Problem: for TaBi2SbO8 (Cm), which biaxial strain in the (010) plane brings the mean nearest-neighbour distance to 2.0367 Å within 0.0006 Å? Each trial is a SevenNet-0 calculation in SevenNet. Only the settings -0.75, 0, +0.75 and +1.5 % can be used for runs.

A first run at +0.75 % yields 2.0406 Å.
With the value too high and given that stretching a crystal usually moves its atoms apart, the search moves to 0 %. Result: 2.0364 Å.
Close enough to 2.0367 Å, within the tolerance. Done.
By interpolating between runs, the value 2.0367 Å itself falls at about +0.054 %.